## Which strain along [001] under uniaxial stress gives SnPbSeS (Pmm2) the wanted density

Target: a density of 6.97 g/cm³, within 0.01 g/cm³, for SnPbSeS (Pmm2). Setting varied: strain along [001] under uniaxial stress. Method: PBEsol in VASP 6.6.1. The accessible settings are limited to -4.5, -3, -1.5 and 0 %.

Run one, at 0 %: 6.83 g/cm³.
The current value is too low, and stretching a crystal usually lowers its density. This points to -1.5 % as the next setting. It gives 6.88 g/cm³.
A straight line through the last two runs reaches the target at about -4.2 %. The nearest available setting, -4.5 %, gives 6.97 g/cm³.
The value falls within the tolerance, and no further runs are needed.